The following runs, performed with HSE06@PBE in GPAW 26.7.0, seek the pressure that brings the minimum direct gap of PbSb2O6 (P-31m) to 3.50 eV, with a tolerance of 0.01 eV. The calculations start from structures that had already been relaxed at the PBE level. Calculations are available only at the following settings: 0, 1.5, 3, 4.5 and 6 GPa.

The initial setting is 6 GPa, and the corresponding result is 3.42 eV. At the extreme setting used first, the value was too low. This leaves only the settings on one side to be tried. The run at 3 GPa gives 3.47 eV.

A linear estimate based on the last two results places the target near 1.2 GPa. The closest setting that can be used is 1.5 GPa, and it yields 3.50 eV. This lies within the tolerance around the target of 3.50 eV, and the search ends after three runs.